We have 9 crystals of space group F-43m, and we want the one whose static permittivity comes to 3.8, give or take 0.5. Each candidate gets its own PBEsol calculation in VASP.

Earlier calculations give us the band gap of every candidate, as listed here:

```
candidate,band gap (eV)
Mg4HfSiO8,4.2
CaMgFeH6,1.5
MgSc4ZnO8,3.5
HfSi5N8,3.2
MgAl4CdO8,3.6
HfSiO4,4.9
ZnGa4CdO8,2.0
ZrSi5N8,3.1
HfGeO4,4.6
```

Among crystals of space group F-43m, earlier results show that a larger band gap mostly comes with a lower static permittivity. This guides which candidate we try next.

1. We start with MgAl4CdO8, and its static permittivity comes out as 8.8.
2. The result exceeds the target, so a larger band gap is needed. HfSiO4 has 4.9 eV and gives 3.8.

This result is close enough to 3.8, which makes it the crystal we were after.